**The ionisation energy of films with (010) faces: a search for a set value**

We search among 15 films with (010) faces for one with an ionisation energy of 4.917 eV. A difference of 0.090 eV is allowed. Each candidate is calculated in turn with r2SCAN in VASP.

Below is the mean nearest-neighbour distance of each candidate, as found in earlier calculations.

```
candidate       crystal structure    film  mean nearest-neighbour distance (Å)
ScAlN2(010)                    Cm   5.1 Å                                1.884
NaNO2(010)                   Imm2   5.4 Å                                1.518
TiGeO4(010)                  Cmmm   9.6 Å                                1.881
RuAs4(010)                 P2_1/c  10.2 Å                                2.422
GaIn2Sb3(010)                Imm2   6.8 Å                                2.748
Al2In2BP5(010)                 Cm   5.8 Å                                2.220
AlIn2Sb3(010)                Imm2  20.3 Å                                2.733
HfTiS4(010)                    Pc   6.2 Å                                2.349
Cd2Pb3Se5(010)               C2/m   9.0 Å                                2.835
BiSI(010)                    Pnma   6.3 Å                                2.703
Ga3AlN4(010)                   Cm   6.3 Å                                1.856
Si2N2O(010)                Cmc2_1  11.1 Å                                1.646
OsP2(010)                    Pnnm  11.8 Å                                2.251
GaInTeS2(010)                Imm2   7.5 Å                                2.431
ZrHfO4(010)                  Pmmn   3.6 Å                                1.984
```

For films with (010) faces, earlier results link mean nearest-neighbour distance and ionisation energy. Where the mean nearest-neighbour distance is larger, the ionisation energy is mostly lower. This helps us pick candidates.

We start with HfTiS4(010). The result is 6.900 eV. This lies above the target. So we move to a larger mean nearest-neighbour distance. Cd2Pb3Se5(010) has 2.835 Å and gives 4.834 eV. This crystal meets the target of 4.917 eV. The search ends after two runs.